Which pressure gives ZnSe2C2 (Pc) a change in volume per atom of −7.5 %, within 0.3 %? To find out, we calculate the change in volume per atom with PBEsol in GPAW 26.7.0 at several settings. We can carry out runs at 2, 4, 6 and 8 GPa and at no other settings.

Our first calculation is made at 2 GPa. It gives −3.1 %. An extreme setting was used first, and it produced a value above what we want. The search can only go one way from there. The next run, with 4 GPa, gives −5.6 %.

Drawing a straight line through the last two results, we expect the target at roughly 5.5 GPa. We run at 6 GPa, the closest available setting, and obtain −7.6 %. That is close enough to the target of −7.5 %, so we stop.

The table below lists all runs described above, in the order in which they were carried out.

| pressure (GPa) | change in volume (%) |
|---|---|
| 2 | −3.1 |
| 4 | −5.6 |
| 6 | −7.6 |